At which pressure does the volume per atom of Cu5Au5Sn2 (P2) come to 15.759 Å³? The answer is found by calculations with HSE06 in the unnamed code. A deviation of up to 0.050 Å³ is accepted. The available settings are limited to 0, 2.5, 5, 7.5 and 10 GPa.

Run one uses 0 GPa. It yields 16.065 Å³. The value so far is too high. Since pressure lowers the volume per atom, the next setting is taken from the side this points to. That setting is 2.5 GPa. It gives 15.748 Å³.

The result matches the target of 15.759 Å³ within the tolerance. No further runs are needed. An interpolation between the runs puts the exact value of 15.759 Å³ at about 2.41 GPa.